Calculations with PBE in GPAW 26.7.0 are used to find out which biaxial strain in the (001) plane brings the volume per atom of AlInAsP (Pmm2) to 24.402 Å³, to within 0.070 Å³. No settings other than -3, -1.5, 0, +1.5 and +3 % can be used in the calculations.

The search starts at +1.5 %, where the result is 25.137 Å³. Because stretching a crystal usually gives it more volume, and the value at this point is too high, it makes sense to move to 0 %. This run gave 24.787 Å³. Following a straight line through the last two points, the target should be reached at about -1.6 %. At -1.5 %, the closest setting available, the result is 24.415 Å³. Since this lies within the tolerance, no further runs are needed.